# Screening crystals with the rock-salt structure by transverse speed of sound

optB86b-vdW calculations in VASP are run on 11 crystals with the rock-salt structure, one at a time, until one shows a transverse speed of sound of 6.25 km/s within 0.20 km/s. The table lists the known mean atomic mass of every candidate.

| candidate | mean atomic mass (u) |
|---|---|
| YSb | 105.3 |
| YP | 59.9 |
| HfGe | 125.6 |
| YBi | 148.9 |
| ScN | 29.5 |
| PbS | 119.6 |
| VC | 31.5 |
| YAs | 81.9 |
| YN | 51.5 |
| NbGe | 82.8 |
| TaGe | 126.8 |

Earlier results for crystals with the rock-salt structure show that those with a higher mean atomic mass mostly have a lower transverse speed of sound. This guides the choice.

1. NbGe is calculated first and gives 2.65 km/s.
2. To raise the value, the next choice has a lower mean atomic mass: ScN, with 29.5 u, giving 6.17 km/s.

The result meets the target, so this crystal ends the search.